## Finding the biaxial strain in the (001) plane that gives YSc6InN8 (C2/m) a chosen volume per atom

At which biaxial strain in the (001) plane does the volume per atom of YSc6InN8 (C2/m) reach 12.42 Å³, to within 0.03 Å³? We answer this with r2SCAN calculations in VASP. Keep in mind that runs can be done only at 0, +1, +2 and +3 %.

At 0 %, the first result is 12.05 Å³. Because stretching a crystal usually gives it more volume, a value that is too low calls for +1 % next. This run gives 12.23 Å³. A straight line through the two latest results hits the target at about +2.1 %. The closest setting is +2 %, with a result of 12.41 Å³. This result is close enough to 12.42 Å³, so we stop here.